Calculations with PBEsol in Quantum ESPRESSO determine the pressure at which the density of LiCd2Ge (F-43m) comes to 6.87 g/cm³, within 0.02 g/cm³. The accessible settings are limited to 0, 1.5, 3 and 4.5 GPa.

Starting at 0 GPa gives 6.69 g/cm³. The value so far is too low. Since pressure raises the density, the next setting is 3 GPa, which gives 7.02 g/cm³. By a straight line through the last two results, the target lies at about 1.6 GPa. Run at the nearest setting, 1.5 GPa: 6.86 g/cm³. The target 6.87 g/cm³ is met within the tolerance, which ends the search after three runs.